Target: a defect formation energy of 1.1 eV, within 0.1 eV, for one of 8 point defects in crystals that contain lithium. Calculations are done one at a time with AM05 in SIESTA.

Known maximum shift of a host atom values for the candidates, from earlier calculations:

| candidate | crystal structure | defect | max. shift of a host atom (Å) |
|---|---|---|---|
| LiHg | CsCl type | Hg vacancy, cell of 31 atoms | 0.10 |
| LiMgSb | half-Heusler | Li vacancy, cell of 47 atoms | 0.59 |
| LiMgAs | half-Heusler | Li interstitial, cell of 25 atoms | 0.10 |
| Li6BrClO2 | P4/mmm | O vacancy, cell of 29 atoms | 0.09 |
| Li4In2CdPd | R3m | Cd vacancy, cell of 31 atoms | 0.15 |
| Li6SbAs | R-3m | As vacancy, cell of 31 atoms | 0.14 |
| LiAl | I4_1/amd | Al vacancy, −0.75% biaxial strain in the (001) plane, cell of 31 atoms | 0.35 |
| Cs2LiSbCl6 | P4/mmm | H interstitial, cell of 31 atoms | 0.50 |

Guide for the choice: in earlier results for point defects in crystals that contain lithium, a larger maximum shift of a host atom mostly comes with a lower defect formation energy.

Starting with the Li vacancy in LiMgSb, the defect formation energy comes out at 0.2 eV. To bring the value up, the H interstitial in Cs2LiSbCl6 is chosen (maximum shift of a host atom 0.50 Å, smaller). Result: 0.5 eV. The last two results, joined by a straight line, point to a maximum shift of a host atom of about 0.32 Å. Taking the Al vacancy in LiAl, at 0.35 Å, gives 0.9 eV. The result is below target. Next comes the Cd vacancy in Li4In2CdPd, whose maximum shift of a host atom is smaller at 0.15 Å, and it gives 1.1 eV. Match found. The search ends with this crystal.